Among 12 crystals that contain gallium, one with an isotopically pure lattice thermal conductivity at 300 K of 32.74 W/(m K) within 1.00 W/(m K) is searched for. Each candidate is calculated in turn with PBEsol using VASP.

For each candidate, the known mean atomic mass is given in the following table.

| candidate | structure | mean atomic mass (u) |
|---|---|---|
| AlGa3InSb5 | R3m | 96.0 |
| Al3GaAs2N2 | P-4m2 | 41.1 |
| GaAl3N4 | P-43m | 25.8 |
| Ga4SbP3 | P-43m | 61.7 |
| AlGaB2N4 | R3m | 21.8 |
| Ga2Se3 | I4_1md | 75.3 |
| Ga2HgS4 | I-4 | 66.9 |
| Ga3AlAs4 | P-43m | 67.0 |
| Al2GaP2N | Cm | 33.3 |
| AlGa2Sb3 | Imm2 | 88.6 |
| AlGa2As3 | I-4m2 | 65.2 |
| GaSb | R-3m | 95.7 |

The choice is guided by a trend seen in earlier results for crystals that contain gallium: as the mean atomic mass rises, the isotopically pure lattice thermal conductivity at 300 K mostly falls.

The first candidate is Ga2Se3, with an isotopically pure lattice thermal conductivity at 300 K of 1.53 W/(m K). Since the value is too low, Al3GaAs2N2 is calculated next for its lower mean atomic mass of 41.1 u. The result is 16.64 W/(m K). This is too low, so a crystal with a lower mean atomic mass is taken next: GaAl3N4, with 25.8 u. It gives 120.80 W/(m K). A straight line through the last two points meets the target at a mean atomic mass of about 38.7 u. The nearest remaining crystal is Al2GaP2N (33.3 u), which gives 32.92 W/(m K). With four runs made in total, this crystal is identified as the one sought.